**Finding the biaxial strain in the (11-20) plane that gives AlN (wurtzite) the wanted density**

The question is at which biaxial strain in the (11-20) plane the density of AlN (wurtzite) reaches 3.36 g/cm³, within 0.01 g/cm³. We answer it with PBEsol calculations in VASP 6.6.1. We can only run the calculation at a fixed set of settings, namely -2.4, -1.6, -0.8 and 0 %.

Our first setting is 0 %, and it gives 3.25 g/cm³. The value so far is too low. We know that stretching a crystal usually lowers its density, so the next setting should lie on the side that corrects this. That points to −1.6 %, which gives 3.32 g/cm³.

A linear estimate from the last two points puts the target near −2.51 %. So we go to −2.4 %, the closest available setting, and get 3.36 g/cm³. That is within the tolerance, so the search ends here, after three runs.